Calculations with optB88-vdW in VASP 6.6.1 are used to find the biaxial strain in the (0001) plane at which the effective hole mass of WMoSe2S2 (P3m1) matches 0.723 mₑ, with a tolerance of 0.007 mₑ. Structural relaxation had been carried out beforehand with PBE+D3(BJ), and the resulting structures were used without further change. Runs were possible at -1, -0.5, 0, +0.5 and +1 % only, and the discussion below is confined to these settings.

The search begins at 0 %, where the result is 0.764 mₑ. The result is too high. Since one run alone does not indicate the direction in which to proceed, a further calculation follows at +1 %, which yields 0.711 mₑ.

With the target bracketed by the runs at 0 % and +1 %, the next setting, +0.5 %, is taken from between them. It yields 0.745 mₑ. It follows that none of the available settings satisfies the criterion. The target of 0.723 mₑ lies between the values obtained at +0.5 % and +1 %, two neighbouring settings, but each deviates by more than the tolerance. The smaller deviation belongs to +1 %, at 0.711 mₑ. By linear interpolation, the target would be reached at approximately +0.82 %.